# Identification of a crystal with a specified minimum optical phonon frequency among crystals that contain indium

Which of 14 crystals that contain indium has a minimum optical phonon frequency of 40 cm⁻¹, within 3 cm⁻¹? Candidates were calculated one at a time using PET-OMat-S in UPET 0.3.1. Previously calculated bulk moduli of the candidates are listed below.

| candidate | bulk modulus (GPa) |
|---|---|
| Ga2InSb3 (Imm2) | 41.43 |
| YSc2InN4 (Pmmm) | 170.22 |
| InNi2Cu (I4/mmm) | 143.21 |
| TiIn6W (C2/m) | 76.24 |
| InAg6Sn (P4/mmm) | 74.54 |
| NbInCS (R3m) | 58.28 |
| In4SbAs2P (Amm2) | 45.66 |
| In4SbPN2 (Cm) | 61.43 |
| Li4In2CoPd (R3m) | 58.01 |
| BaSrIn4Sb4 (P-3m1) | 33.52 |
| In2BSbAs2 (Imm2) | 56.87 |
| ScIn3C3 (P-6m2) | 80.45 |
| In7AsP6 (Imm2) | 56.47 |
| ScCrInC (P-6m2) | 94.24 |

Among crystals that contain indium, earlier data showed bulk modulus and minimum optical phonon frequency mostly rising together: a higher bulk modulus usually meant a higher minimum optical phonon frequency. Candidates were picked accordingly.

A first calculation for BaSrIn4Sb4 returned 25 cm⁻¹.

Too low. The next candidate, In7AsP6, had a higher bulk modulus (56.47 GPa) and gave 41 cm⁻¹.

This crystal satisfied the criterion, and the search was closed.